At which pressure does the volume per atom of HfI2F2 (Cmmm) reach 29.27 Å³? We allow a tolerance of 0.08 Å³ and find the answer with PBE+D3(BJ) calculations in VASP. We cannot choose any setting we like here. The only ones we can run are 0, 0.5, 1 and 1.5 GPa.

The first run, at 1 GPa, gives 29.71 Å³. At this point the result is too high. Here a basic fact helps us: pressure lowers the volume per atom. Following it, we choose 1.5 GPa for the next run and obtain 29.28 Å³. This is close enough to the target of 29.27 Å³, so the search ends after two runs.